We search 13 crystals that contain lutetium for a crystal with a transverse speed of sound of 1.797 km/s, accepting deviations up to 0.050 km/s. Each candidate is calculated separately with PBEsol in VASP 6.6.1.

The table below gives, for each candidate, the mean nearest-neighbour distance obtained in earlier calculations.

```
candidate              mean nearest-neighbour distance (Å)
Lu3TiH8 (Pm-3m)                                     1.9927
LuInCu2 (Heusler)                                   2.7946
Lu3InP (Pm-3m)                                      2.7254
Lu2TaNbSi4O16 (P-4m2)                               1.7138
LuMnRh2 (Heusler)                                   2.7265
LiLuF4 (P2/c)                                       1.9649
Na3CaLuSe4 (P-43m)                                  2.7572
LuYO3 (C2/m)                                        2.2204
LuGaO3 (R3c)                                        1.9824
LuScNi2Sb2 (R3m)                                    2.6124
LuTaO4 (I-4m2)                                      2.0022
LuTlTe2 (R-3m)                                      3.1052
LuYO3 (P-3m1)                                       2.2254
```

For crystals that contain lutetium, earlier results indicate that a larger mean nearest-neighbour distance mostly comes with a lower transverse speed of sound, so the next candidate is picked accordingly.

1. As the first candidate we take LuYO3 (C2/m). Its transverse speed of sound comes out at 2.499 km/s.
2. To bring the value down toward the target, a crystal with a larger mean nearest-neighbour distance is chosen next: Lu3InP, at 2.7254 Å, which gives 2.293 km/s.
3. This is too high, so the next candidate should have a larger mean nearest-neighbour distance. We choose LuTlTe2, whose mean nearest-neighbour distance is 3.1052 Å, and obtain 1.662 km/s.
4. To raise the value toward the target, a crystal with a smaller mean nearest-neighbour distance is chosen next: LuInCu2, at 2.7946 Å, which gives 2.123 km/s.

In total, four runs were carried out, and the search ends without locating the wanted crystal. From the trend in the results and the guiding rule, its mean nearest-neighbour distance ought to lie between 2.7946 Å and 3.1052 Å, but the remaining candidates all fall outside this window. The nearest value found belongs to LuTlTe2 and amounts to 1.662 km/s.